## Tuning the volume per atom of YbPt5 (P6/mmm) by strain along [0001] under uniaxial stress

This section finds the strain along [0001] under uniaxial stress at which the volume per atom of YbPt5 (P6/mmm) comes to 18.54 Å³, within 0.01 Å³, using calculations with MACE-MPA-0 in MACE. Calculations are available only at 0, +0.8, +1.6 and +2.4 %.

The search begins at 0 %, which gives 18.46 Å³.

The value found up to this point is too low. Stretching a crystal usually gives it more volume, so the search moves to +1.6 %, where the result is 18.54 Å³.

The target is reached within the tolerance, and the search finishes here.